Screening crystals of space group C2 by longitudinal speed of sound

Among 9 crystals of space group C2, I look for one with a longitudinal speed of sound of 5.23 km/s, allowing 0.09 km/s either way. Each candidate is calculated separately with PET-OMat-S in UPET 0.3.1.

From earlier calculations I already know the volume per atom of each candidate:

| candidate | volume per atom (Å³) |
|---|---|
| Ta2Mo8Si3Ge3 | 15.19 |
| Ag3Au2Pt | 17.32 |
| Mg3Zn3In4N8 | 14.23 |
| Ta3Si4Ge2 | 15.27 |
| Ta3Si2Ge4 | 15.86 |
| Cd2Sn2AsP3 | 27.01 |
| Mg3ZnC4N8 | 14.12 |
| InTlCu2Se2S2 | 24.10 |
| Cu6HS2Cl | 14.37 |

Earlier results on crystals of space group C2 link a larger volume per atom to a lower longitudinal speed of sound in most cases, and I rely on that when picking candidates.

For Mg3ZnC4N8, the first crystal I calculate, the result is 6.23 km/s.

That is too high, so I turn to a crystal with a larger volume per atom: Ta3Si2Ge4, whose volume per atom is 15.86 Å³. It gives 5.36 km/s.

Too high, so the next candidate should have a larger volume per atom. I pick Ag3Au2Pt, with 17.32 Å³, which gives 3.37 km/s.

My three runs did not turn up the crystal I was after. Judging by the results and by the rule that steered the search, its volume per atom ought to lie between 15.86 Å³ and 17.32 Å³. I have no untried candidate there, so I stop. The best I found was Ta3Si2Ge4, at 5.36 km/s.